Reaching a wanted volume per atom in InCu7O4 (C2/m) by adjusting the biaxial strain in the (001) plane

Our aim is to find the biaxial strain in the (001) plane at which InCu7O4 (C2/m) has a volume per atom of 13.690 Å³, within 0.009 Å³. To this end we carry out a series of PBEsol calculations in the unnamed plane-wave code. The calculations, however, can be carried out only at -3, -2, -1 and 0 %, so any answer has to come from among these settings.

We begin at -1 %, where the calculation yields 13.816 Å³. So far the result is too high. Physics tells us that stretching a crystal usually gives it more volume, and following that hint we move to -3 %, where the value comes out at 13.696 Å³. This meets the target of 13.690 Å³ within the tolerance, which brings the search to an end.